**Which of the lead-doped crystals that contain selenium has the target change in volume per atom?**

Among 13 lead-doped crystals that contain selenium, we want one whose change in volume per atom comes to −0.40 %, within 0.10 %. Calculations run one candidate at a time with PBE+D3(BJ) in VASP.

Below is the distance to the site's neighbours of each candidate, as found in earlier calculations.

| candidate | crystal structure | defect | mean distance to neighbours (Å) |
|---|---|---|---|
| Ga3InSe4 | P3m1 | Pb-doped, cell of 32 atoms | 2.7755 |
| Ga3InTeSe3 | P3m1 | Pb-doped, cell of 32 atoms | 2.8866 |
| GaIn3Se3S | P3m1 | Pb-doped, +3% biaxial strain in the (0001) plane, cell of 32 atoms | 2.8594 |
| Sb2SeSI2 | Pmn2_1 | Pb-doped, cell of 24 atoms | 3.0441 |
| Sb2TeSe2 | R-3m | Pb-doped, cell of 35 atoms | 3.1024 |
| VBiSe4 | P-6m2 | Pb-doped, cell of 24 atoms | 2.9178 |
| Bi5SbSe6 | P3m1 | Pb-doped, cell of 36 atoms | 3.0514 |
| Bi2Sb2Te3Se3 | R3m | Pb-doped, cell of 30 atoms | 3.0372 |
| GaInSe2 | P3m1 | Pb-doped, cell of 32 atoms | 2.8450 |
| Bi2Sb2Te5Se | P-1 | Pb-doped, cell of 30 atoms | 3.1386 |
| BiSb3Te3Se3 | P1 | Pb-doped, cell of 30 atoms | 3.1381 |
| In6Te3Se2S | P3m1 | Pb-doped, cell of 48 atoms | 2.8895 |
| BiSbSe3 | R3m | Pb-doped, cell of 35 atoms | 3.0348 |

Earlier results for lead-doped crystals that contain selenium show that those with a larger distance to the site's neighbours mostly have a smaller change in volume per atom, which helps choose where to look next. We start with Pb-doped BiSbSe3, which gives a change in volume per atom of 0.34 %. Being too high, this points towards a larger distance to the site's neighbours. The candidate Pb-doped BiSb3Te3Se3, with a distance to the site's neighbours of 3.1381 Å, gives −0.34 %. With that, the crystal we were after is found, after two runs.